Which pressure brings the volume per atom of NiPdSiGe (Pm) to 13.33 Å³? We accept anything within 0.03 Å³. To find out, we run WC in SIESTA. Nothing between the listed points is computed. The available settings are 0, 3, 6 and 9 GPa.

First try: 0 GPa. That gives 14.04 Å³. The value came out too high. What we know is that pressure lowers the volume per atom. So 6 GPa is the sensible next step. It gives 13.55 Å³. The last two runs define a straight line. That line reaches the target around 8.7 GPa. So we go to 9 GPa, which gives 13.34 Å³. This meets the target 13.33 Å³ within the tolerance. No more runs are needed.